## The volume per atom of Li16Nb2N8O (R-3) as a function of biaxial strain in the (11-20) plane

For Li16Nb2N8O (R-3), we want the biaxial strain in the (11-20) plane at which its volume per atom equals 9.759 Å³ within 0.020 Å³. Runs with PBE in Quantum ESPRESSO 7.5 settle this. Calculations were possible only at -1.5, -0.75, 0, +0.75 and +1.5 %.

At 0 %, the first calculation gives 9.721 Å³. The value so far is too low. Since stretching a crystal usually gives it more volume, the next setting should lie on the side that corrects this, so we try +1.5 %, which gives 9.929 Å³. Between 0 % and +1.5 % the result crosses the target. At +0.75 %, in that range, we get 9.824 Å³. Between the neighbouring settings 0 % and +0.75 %, the result passes from one side of 9.759 Å³ to the other, yet neither value is within the tolerance. We therefore keep 0 %, which gives 9.721 Å³. A straight line through the two results suggests that the target would be met at about +0.28 %.